**Search over biaxial strain in the (001) plane for a given volume per atom of SrRuO3 (I4/mcm)**

The aim of this series of runs is to find the biaxial strain in the (001) plane at which the volume per atom of SrRuO3 (I4/mcm) reaches 12.641 Å³, within 0.020 Å³. Each run is a PET-OMat-S calculation in UPET 0.3.1. Runs can be carried out at -0.8, 0, +0.8 and +1.6 % and at no other settings.

At +0.8 %, the starting point, the calculation yields 12.531 Å³.

The result up to here was too low. Given that stretching a crystal usually gives it more volume, the appropriate next setting was +1.6 %, and it gave 12.642 Å³. That result lies close enough to the target of 12.641 Å³, and no further runs were needed.